There are 10 crystals that contain titanium. We need one with a minimum direct gap of 2.96 eV within 0.09 eV. Each candidate is run separately with RPBE in GPAW. Before these calculations, the structures were relaxed with PBE.

For every candidate, the mean atomic mass is known in advance. It is given below.

```json
[
  {"candidate": "TiAl2PbO6 (P4/mmm)", "mean atomic mass (u)": 40.50},
  {"candidate": "HfTiNi2Sn2 (Pmn2_1)", "mean atomic mass (u)": 96.86},
  {"candidate": "Mg2HfTiO6 (Pmm2)", "mean atomic mass (u)": 37.10},
  {"candidate": "Ba3TiO5 (I4/mcm)", "mean atomic mass (u)": 59.98},
  {"candidate": "CsYTi2O6 (P4/mmm)", "mean atomic mass (u)": 41.35},
  {"candidate": "ZrTi3O8 (P3m1)", "mean atomic mass (u)": 30.23},
  {"candidate": "Ba2TiSnO6 (Fm-3m)", "mean atomic mass (u)": 53.72},
  {"candidate": "Ca2TiSnO6 (P4/mmm)", "mean atomic mass (u)": 34.27},
  {"candidate": "ZrTiO4 (Cmmm)", "mean atomic mass (u)": 33.85},
  {"candidate": "HfTiPb2O6 (Pmm2)", "mean atomic mass (u)": 73.68}
]
```

In earlier results for crystals that contain titanium, mean atomic mass and minimum direct gap mostly move in opposite directions. A higher mean atomic mass points to a smaller minimum direct gap. The next candidate is picked on that basis. We start with HfTiPb2O6. Result: 2.43 eV. Below target. Next candidate: Ba3TiO5, whose mean atomic mass is lower at 59.98 u. Result: 2.92 eV. That matches the target of 2.96 eV. This is the crystal sought.